### Searching films with (111) faces that contain gold for a set surface energy

Of 11 films with (111) faces that contain gold, we looked for one with a surface energy of 0.947 J/m² to within 0.030 J/m², calculating the surface energy with EAM in LAMMPS 22 Jul 2025 for one candidate at a time. Earlier calculations had given the mean nearest-neighbour distance for every candidate, as listed below.

```
candidate   crystal structure    film  mean nearest-neighbour distance (Å)
Co3Au(111)         Cu3Au type   4.2 Å                               2.5156
AuPd3(111)         Cu3Au type  11.3 Å                               2.7400
CuAu3(111)         Cu3Au type   4.6 Å                               2.6189
Au(111)                   fcc  14.2 Å                               2.8025
Ag3Au(111)         Cu3Au type   7.2 Å                               2.8266
Au3Pt(111)         Cu3Au type   7.0 Å                               2.8020
NiAu3(111)         Cu3Au type   6.8 Å                               2.7119
AgAu3(111)         Cu3Au type   7.0 Å                               2.8024
AuPt3(111)         Cu3Au type  11.6 Å                               2.7191
Cu3Au(111)         Cu3Au type   8.7 Å                               2.5696
Au3Pd(111)         Cu3Au type   4.7 Å                               2.7190
```

For films with (111) faces that contain gold, a larger mean nearest-neighbour distance had mostly come with a lower surface energy in earlier results, so the search followed that trend.

We started with CuAu3(111), which gave 1.283 J/m². This was too high, so the next candidate had a larger mean nearest-neighbour distance: AuPt3(111), at 2.7191 Å. It gave 1.688 J/m². The result for AuPt3(111) moved away from the target, against the rule of thumb, so the mean nearest-neighbour distance was not all that counted. The search went on. To bring the value down, we picked Ag3Au(111), with a larger mean nearest-neighbour distance of 2.8266 Å, and obtained 0.936 J/m². Ag3Au(111) met the target with 0.936 J/m², after three runs.